Here the target is a band gap of 4.777 eV for CaCO3 (Pnma), within 0.006 eV, and the quantity we vary is the biaxial strain in the (001) plane. Calculations are done with AM05 in VASP 6.6.1. We did not relax the structures again, since they had already been relaxed with r2SCAN. Keep in mind that calculations are available only at -1.6, -0.8, 0, +0.8 and +1.6 %, so the answer has to be one of these settings.

The first run, at -0.8 %, gives 4.713 eV.

Too low. To learn which direction helps, we make a second run at 0 % and obtain 4.746 eV.

A linear estimate from the last two points puts the target near +0.75 %. We take the closest setting, +0.8 %, and obtain 4.776 eV.

The target is met within the tolerance, and the search is complete.